For YSc2GaN4 (Cm), the question is which pressure gives a mean nearest-neighbour distance of 2.1528 Å within 0.0010 Å. It is answered with PET-OMat-S+D3(BJ) calculations, run in UPET 0.3.1. Calculations can be run only at the settings 0, 4, 8, 12 and 16 GPa, so the answer has to be taken from among these values.

A first run is made at 8 GPa. It gives 2.1599 Å. Here the value is too high, and pressure usually brings the atoms closer together. This points to 12 GPa as the next setting, which yields 2.1527 Å. This is close enough to the target to fall within the tolerance, and the search finishes with two runs.